# Locating a target formation energy among crystals that contain gallium

To find a crystal among 15 crystals that contain gallium whose formation energy is −0.5859 eV/atom, within 0.1000 eV/atom, we run r2SCAN calculations in the unnamed plane-wave code for one candidate at a time. The following table gives the volume per atom of the candidates, as found in earlier calculations.

| candidate | structure | volume per atom (Å³) |
|---|---|---|
| AlGa2InAs2N2 | Cm | 17.5 |
| YGa2 | P6/mmm | 20.8 |
| Al3Ga2In3As2P6 | P1 | 22.9 |
| Ga5Sb4As | R3m | 27.6 |
| GaBiTeO6 | P312 | 12.8 |
| AlGa2InSbAs3 | Cm | 25.6 |
| Al2Ga4PN5 | C2 | 12.4 |
| Al2GaIn2P5 | R3m | 22.5 |
| Zr2Ti2Al3Ga | P2/m | 17.6 |
| LaSc2GaO6 | R3 | 12.0 |
| Al2GaInB2Sb6 | C2 | 26.2 |
| ScGa2InO6 | Imm2 | 11.3 |
| AlGa2Sb2As | C222_1 | 26.8 |
| Mg2GaIn3O8 | R-3m | 12.2 |
| Sr2TaGaO6 | I4/m | 12.3 |

For crystals that contain gallium, a larger volume per atom mostly goes with a higher formation energy, as earlier results show. We use this to choose among the candidates.

We begin with Al2GaInB2Sb6, which gives 0.1156 eV/atom. The result is too high. Following the rule of thumb, we pick Al2GaIn2P5, which has a smaller volume per atom of 22.5 Å³, and obtain −0.5224 eV/atom. This crystal is the one we were looking for, found after two runs.